This search looks for the biaxial strain in the (110) plane at which the mean nearest-neighbour distance of SrCaTa2O6 (I-42m) hits 2.1596 Å to within 0.0020 Å, using MACE-MPA-0 as implemented in MACE. Calculations can be done at -1.5, 0, +1.5 and +3 %, and at no other setting.

At 0 % the result is 2.1464 Å. Our last value was too low, and since stretching a crystal usually moves its atoms apart, we know where to look next. The run at +3 % gives 2.1654 Å. The linear estimate from the two latest results is about +2.1 %. At +1.5 %, the nearest available setting, the result is 2.1562 Å. We stop here with no setting that works. The results for +1.5 % and +3 % lie on either side of 2.1596 Å, and these two settings are next to each other, so there is nothing in between to try. Neither is within the tolerance. The closest is +1.5 %, giving 2.1562 Å, and a straight line between the two results crosses the target at about +2.1 %.